This search goes through 11 crystals that contain indium to find one with a density of 4.60 g/cm³, within 0.10 g/cm³. The density is calculated with rev-vdW-DF2 in VASP 6.6.1, one candidate at a time.

To guide the choice, the table below gives the known mean atomic mass for every candidate.

| candidate | structure | mean atomic mass (u) |
|---|---|---|
| GaInTe2 | P-6m2 | 109.9 |
| AlInB2N4 | P-6m2 | 27.4 |
| InB5P2N4 | Cm | 23.9 |
| BaInAuAs2 | P3m1 | 119.8 |
| Sc3InN4 | Pmmm | 38.2 |
| InAgO | Pma2 | 79.6 |
| InP | zinc blende | 72.9 |
| InBi3S6 | R3m | 93.4 |
| InBN2 | Aem2 | 38.4 |
| In3GeSbSe7 | P3m1 | 91.0 |
| In2PCl | P-6m2 | 74.0 |

Here a trend helps: among crystals that contain indium, a higher mean atomic mass mostly goes with a higher density, according to earlier results. This guides which candidate to try next. To start, we calculate GaInTe2 and obtain 5.45 g/cm³. The value lies above the target. A crystal with a lower mean atomic mass is therefore next: In3GeSbSe7, whose mean atomic mass is 91.0 u. It gives 5.95 g/cm³. Here In3GeSbSe7 breaks the rule of thumb, since its result lies further from the target. This shows that mean atomic mass is not everything, so we keep searching. Because the result is too high, we choose InP, whose mean atomic mass of 72.9 u is lower. Its result is 4.65 g/cm³. This crystal matches the target, which ends the search after three runs.